# Target lattice parameter a of Hf2SiC (Pmmn) reached through the pressure

For Hf2SiC (Pmmn), the pressure giving a lattice parameter a of 3.2458 Å (within 0.0030 Å) is determined by a series of r2SCAN runs in the unnamed plane-wave code. No settings other than 0, 3, 6 and 12 GPa were considered in the runs.

Starting at 6 GPa, a value of 3.2311 Å is obtained.

It is known that pressure usually shortens the lattice parameters. As the current value is too low, 3 GPa is run next and gives 3.2455 Å.

The target is thus met within the tolerance after two runs.